# Finding a target formation energy among crystals that contain sulfur

Among 13 crystals that contain sulfur, I searched for one with a formation energy within 0.0300 eV/atom of -0.3660 eV/atom, calculating the candidates one at a time with rev-vdW-DF2 in Quantum ESPRESSO. The table below lists the volume per atom of each candidate, taken from earlier calculations.

\begin{tabular}{lr}
\hline
candidate & volume per atom (Å³) \\
\hline
Mo3SnS8 (P-6m2) & 18.97 \\
HfPtSe2S2 (P3m1) & 21.86 \\
WSn2Se3S3 (P3m1) & 22.86 \\
Ge3PbTe3S (Pm) & 27.78 \\
MoSbS3 (P3m1) & 21.09 \\
PdPtS4 (P2/m) & 17.57 \\
NbSnSe3S (P3m1) & 22.67 \\
Al2SeS (P-3m1) & 23.53 \\
Mo4Te6SeS (P3m1) & 23.90 \\
MoSnS4 (P2/m) & 20.69 \\
Ta2Mo2Se7S (P3m1) & 21.01 \\
Ge3SnAsS2Cl (Pm) & 23.59 \\
WMo3Te7S (Pm) & 24.89 \\
\hline
\end{tabular}

I relied on a trend seen in earlier results for crystals that contain sulfur: where the volume per atom is larger, the formation energy is mostly higher as well.

I started with PdPtS4, which gives -0.3989 eV/atom.

That is too low, so I turned next to a crystal with a larger volume per atom: Mo3SnS8, whose volume per atom is 18.97 Å³. It gives -0.7473 eV/atom.

The rule of thumb failed for Mo3SnS8, whose result moved away from the target. The volume per atom is not the only factor, so I went on with the search. Since the result is too low, the next candidate has a larger volume per atom. I chose NbSnSe3S (22.67 Å³), which gives -0.5145 eV/atom.

A straight line through the last two results puts the target at a volume per atom of about 25.03 Å³. Of the remaining candidates, WMo3Te7S comes nearest, at 24.89 Å³. It gives -0.2190 eV/atom.

The linear estimate from the last two results is a volume per atom of about 23.79 Å³. Among the remaining crystals, Mo4Te6SeS with 23.90 Å³ is nearest, and its result is -0.3409 eV/atom.

This is the crystal sought, with a value that matches -0.3660 eV/atom within the tolerance.